From a set of 10 crystals that contain germanium, a crystal with a band gap of 3.97 eV (tolerance 0.20 eV) is sought. The calculations are carried out with HSE06@PBE in GPAW, for one candidate at a time. The crystal structures had been relaxed with r2SCAN before these calculations were performed.

The values of the mean atomic mass, known beforehand for all candidates, are given in the table below.

\begin{tabular}{lrr}
\hline
candidate & structure & mean atomic mass (u) \\
\hline
GeSn3O8 & Pmmm & 46.40 \\
ZrGeO4 & Pmn2\_1 & 37.98 \\
K3AuSi3Ge & Pmn2\_1 & 58.89 \\
ZrSi2GeO8 & Imm2 & 29.00 \\
SiGe5 & Imm2 & 65.21 \\
Zn2SiGeP4 & Pc & 44.42 \\
Mg2SiGeSn2O10 & Cm & 34.17 \\
Si5Ge & P-3m1 & 35.51 \\
Si3Ge3N8 & Cc & 29.59 \\
Si3GeN4O2 & P1 & 24.49 \\
\hline
\end{tabular}

Earlier results for crystals that contain germanium show that those with a higher mean atomic mass mostly have a smaller band gap. This trend guides the choice of the next candidate. K3AuSi3Ge is taken as the starting candidate, and its band gap is found to be 1.26 eV. With the value too low, ZrGeO4 is chosen next for its lower mean atomic mass of 37.98 u. The calculation returns 3.82 eV. With this result inside the tolerance, the crystal sought has been found after two runs.